My goal was a minimum direct gap of 6.04 eV for Li4BrCl3 (R-3m), within 0.02 eV, by adjusting the pressure. I did the calculations in VASP at the r2SCAN+rVV10 level. The crystal structures I started from were relaxed with PBE. Any run I do has to be at one of 0, 2, 4 and 8 GPa, as no other settings are possible.

Starting at 0 GPa, I got a value of 5.80 eV. The value from my first run was too low, and that run had used the last setting available in that direction. That left one side only, so I tried 2 GPa and got 6.05 eV. This is close enough to 6.04 eV, and the search ended with that run. From an interpolation between the runs, I'd put the point of exactly 6.04 eV at roughly 1.92 GPa.